## Setting the strain along [001] under uniaxial stress to match a wanted band gap for W2MoO9 (Cmmm)

At what strain along [001] under uniaxial stress does W2MoO9 (Cmmm) reach a band gap of 0.494 eV, to within 0.005 eV? To find out, we run r2SCAN+rVV10 calculations in the unnamed plane-wave code at several settings. Only the following settings are available for runs: -1.5, 0, +1.5 and +3 %.

We start at 0 % and get 0.563 eV. This is too high. To find out which way the value moves, we make a second run at +3 % and get 0.492 eV. That is close enough to 0.494 eV, and the search ends after two runs.